### Finding a crystal with a chosen maximum zone-centre phonon frequency without LO shift among crystals of space group Cm

In this example we had 15 crystals of space group Cm and wanted to find one with a maximum zone-centre phonon frequency without LO shift of 515.71 cm⁻¹, within 20.00 cm⁻¹. We calculated the maximum zone-centre phonon frequency without LO shift with MACE-MPA-0 in MACE, one candidate at a time.

The bulk modulus of each candidate was already known from earlier calculations. We listed these values in the table below.

\begin{tabular}{lr}
\hline
candidate & bulk modulus (GPa) \\
\hline
AlIn6As7 & 54.80 \\
Zr2HfTi3N6 & 254.09 \\
YAl4Ga3N8 & 162.46 \\
CoNi2PdSi8 & 158.98 \\
HfTaNbN3 & 320.74 \\
GaIn5As5N & 56.48 \\
Zr2V2SeS7 & 36.70 \\
Co8Si7Ge & 177.13 \\
FeCoB & 233.75 \\
Al5CoPt & 118.43 \\
Ga4Sb2AsP & 55.52 \\
Al4GaSb5 & 52.81 \\
HfGe2SnO8 & 152.73 \\
Zr2Hf4C3N3 & 269.11 \\
ScAl4Ga3N8 & 166.26 \\
\hline
\end{tabular}

From earlier results we knew that, for crystals of space group Cm, the maximum zone-centre phonon frequency without LO shift mostly rose with the bulk modulus. So when we needed a higher maximum zone-centre phonon frequency without LO shift, we looked at candidates with a higher bulk modulus.

We began with Al4GaSb5 and obtained a maximum zone-centre phonon frequency without LO shift of 283.05 cm⁻¹. We were below the target. Following the rule of thumb, we tried Co8Si7Ge, whose bulk modulus of 177.13 GPa is higher. The result was 386.97 cm⁻¹. Too low. We moved to a crystal with a higher bulk modulus and chose Zr2HfTi3N6, at 254.09 GPa. Its result was 542.82 cm⁻¹. We drew a straight line through the last two results. It reached the target at a bulk modulus of about 240.70 GPa, so we took FeCoB, the closest remaining candidate at 233.75 GPa. It gave 536.04 cm⁻¹. At this point the search stopped without a match. Based on the results so far and the rule that guided the search, the crystal we wanted should have had a bulk modulus between 177.13 GPa and 233.75 GPa, but none of the untried candidates fell in that range. The closest result came from FeCoB, with 536.04 cm⁻¹.